Among 11 crystals of four elements, I looked for one with an effective electron mass of 0.67 mₑ (within 0.02 mₑ), calculating candidates one by one with PBEsol in VASP 6.6.1. The table below gives the band gap of the candidates, taken from earlier calculations.

```
candidate      structure  band gap (eV)
Ge3SnSe2S6            P1           1.82
KNaGeF6            F-43m           5.95
Rb2LuAgI6          Fm-3m           2.02
ScAgTeS       I2_12_12_1           0.95
Mg4AsBrCl4          Amm2           2.32
Ca2HfSnO6           Amm2           3.23
KLaBrN               R3m           2.02
CdSnH2O4              Pm           1.05
Cs4Sn3PbCl12       Im-3m           0.83
Mg3CdSeS3           Amm2           1.91
Mg2Zn2CdO5           R3m           0.59
```

Earlier results for crystals of four elements show that those with a larger band gap mostly also have a larger effective electron mass, and this is used to guide the choice of candidates.

Starting with Ge3SnSe2S6, the result is 0.37 mₑ.

That is too low, so the next candidate should have a larger band gap: Ca2HfSnO6, at 3.23 eV. It gave 0.38 mₑ.

Since the result is below the target, I chose a crystal with a larger band gap, namely KNaGeF6 (5.95 eV), which gave 0.66 mₑ.

This is the crystal in question, and the search ends after three runs.